Question: which strain along [111] under uniaxial stress gives SiC (zinc blende) a maximum zone-centre phonon frequency without LO shift of 832 cm⁻¹, within 3 cm⁻¹? It is answered by runs with PBEsol in VASP. Runs can be done only at -3, -1.5, 0, +1.5 and +3 %.

The first run, at +3 %, gives 778 cm⁻¹. Result of the first run: too low, at an extreme setting. That leaves the settings on one side only. Next: +1.5 %, which gives 782 cm⁻¹. Further in the same direction, at -1.5 %, the result is 809 cm⁻¹. Next comes -3 %, the available setting nearest to -4.1 %, where a straight line through the last two runs reaches the target. It gives 830 cm⁻¹. Since this lies within the tolerance of the target value, no further runs are needed.

Below is a summary of all runs, kept in the order in which they were performed.

```
strain (%)  max. phonon at Γ, no LO shift (cm⁻¹)
3                                            778
1.5                                          782
-1.5                                         809
-3                                           830
```